## Tuning the strain normal to the plane of GeO2 (Pbcn) by biaxial strain in the (001) plane

This memo reports a search for the biaxial strain in the (001) plane at which GeO2 (Pbcn) has a strain normal to the plane of −1.1 %, to within 0.1 %. All runs use rigid-ion Morse in LAMMPS 22 Jul 2025. Runs are available only at -1.5, -0.75, +0.75 and +1.5 %.

The first run, at −1.5 %, gives 1.1 %. The value so far is too high. Since a crystal that is stretched in a plane usually gets thinner across it, the next run moves to −0.75 %, which gives 0.5 %.

The next setting comes from a straight line through the last two runs, which hits the target at roughly +1.25 %. Nearest available is +1.5 %, with −1.1 %. That is within tolerance of the target, so the search stops here.